Ta4Zn5 (I4/mmm): finding the share of Zn replaced by Ag that gives the wanted lattice parameter c

We look for the share of Zn replaced by Ag at which the lattice parameter c of Ta4Zn5 (I4/mmm) reaches 3.4771 Å, within 0.0030 Å, and answer this with PBE calculations in VASP 6.6.1. We restrict the search to 0, 6.67, 10 and 20 %, since the setup allows runs at these settings only.

We begin with a run at 10 %, which gives 3.4551 Å. We are below the target, but one result cannot show the direction. A second run at 0 % gives 3.4791 Å. This is within the tolerance, so the search ends. If we interpolate between the runs, exactly 3.4771 Å falls at about 0.83 %.